# Tuning the longitudinal speed of sound of GaInAsP (P3m1) by share of Ga replaced by Al

I ask at which share of Ga replaced by Al the longitudinal speed of sound of GaInAsP (P3m1) reaches 4.865 km/s, within 0.020 km/s, and answer it with PET-OMat-S calculations in UPET. The available settings are limited to 0, 33.3, 66.7 and 100 %. No other settings can be run.

At 0 % the result is 4.551 km/s. The first run used a setting at one end of the available range, and its result was too low. Only the settings on one side of it are left, so I run 66.7 % next. It gives 4.876 km/s.

The result 4.876 km/s at 66.7 % lies close enough to 4.865 km/s, and I stop here, having made two runs. Interpolation between the runs puts exactly 4.865 km/s at about 64.4 %.